This entry records a search over biaxial strain in the (010) plane for GaCuTeS (I2_12_12_1). The target is a mean nearest-neighbour distance of 2.3659 Å, within 0.0005 Å, and each run is a PET-OMAD-S calculation in UPET. The available runs cover -2.4, -1.6, -0.8 and 0 % and nothing in between.

The first run, at 0 %, gives 2.3699 Å. With the value too high, I used what is known from physics: stretching a crystal usually moves its atoms apart. That pointed me to −1.6 %, and the run gave 2.3625 Å. From a straight line through the last two runs I expect the target near −0.86 %, so I go to −0.8 %, the closest available. The result is 2.3660 Å. That is within the tolerance, so I ended the search here after three runs.